We seek, among 10 films that contain indium, one whose work function is 3.84 eV within 0.03 eV, calculating the work function of one candidate at a time with PBEsol in the unnamed plane-wave code. The mean nearest-neighbour distance of each candidate is known from earlier calculations:

| candidate | crystal structure | film | mean nearest-neighbour distance (Å) |
|---|---|---|---|
| MgAl3In2(010) | – | 7 Å, In at the surface | 2.84 |
| GaIn2AsN2(010) | Imm2 | 5.6 Å | 2.13 |
| In2Ni2Au(11-20) | P3m1 | 4.3 Å | 2.53 |
| Ti3In3Ir2(10-10) | P-62m | 19.0 Å | 2.67 |
| V2In(100) | I4/mmm | 6.3 Å | 2.48 |
| Al5InPd6(110) | – | 10 Å, In at the surface | 2.53 |
| In2AgAuO4(11-20) | P-6m2 | 8.2 Å | 2.06 |
| In5Bi2P3(100) | I-4m2 | 6.6 Å | 2.62 |
| Hf2In5(100) | – | 10 Å, In at the surface | 2.95 |
| InCu3O2(0001) | R-3m | 9.7 Å | 1.91 |

Earlier results for films that contain indium show that those with a larger mean nearest-neighbour distance mostly have a smaller work function. This guides the choice among the candidates.

First candidate: Al5InPd6(110), with a work function of 4.47 eV.

Too high, so a crystal with a larger mean nearest-neighbour distance is next: Hf2In5(100), with mean nearest-neighbour distance 2.95 Å. It gives 3.84 eV.

The target is 3.84 eV, and this crystal meets it. Total: two runs.